### Finding the share of La replaced by Y that gives LaIO (P4/nmm) a chosen mean nearest-neighbour distance

Which share of La replaced by Y gives LaIO (P4/nmm) a mean nearest-neighbour distance of 2.68 Å? We accept any result within 0.01 Å. To find out, we run MACE-MPA-0+D3(BJ) calculations in MACE. Only the following settings can be chosen for a run: 0, 25, 50, 75 and 100 %.

First we try 0 %. We obtain 2.74 Å. The first run sat at one end of the range of settings, and its result came out too high. That leaves settings on one side only. The next run, at 50 %, gives 2.66 Å. Runs at 0 % and 50 % enclose the target. The next setting, 25 %, sits between them. It yields 2.68 Å. This is within the tolerance. So the search stops here.